To locate the pressure at which Nb (bcc) attains a Fermi velocity of 5.759 ×10⁵ m/s within 0.020 ×10⁵ m/s, we performed PBEsol calculations in VASP 6.6.1 at several settings. The setup permits computations at 0, 4, 8 and 12 GPa, and no further settings are included in the series.

We begin at 12 GPa, where the calculation yields 6.055 ×10⁵ m/s.
With the first run placed at the outermost setting and its result above the target, every remaining candidate lies on one side. The next step is 4 GPa, and it gives 5.865 ×10⁵ m/s.
Fitting a straight line to the last two results suggests a setting of about −0.5 GPa. The run at 0 GPa, which is closest to this estimate, gives 5.752 ×10⁵ m/s.
The result therefore agrees with the target of 5.759 ×10⁵ m/s within the tolerance, and no further runs are needed.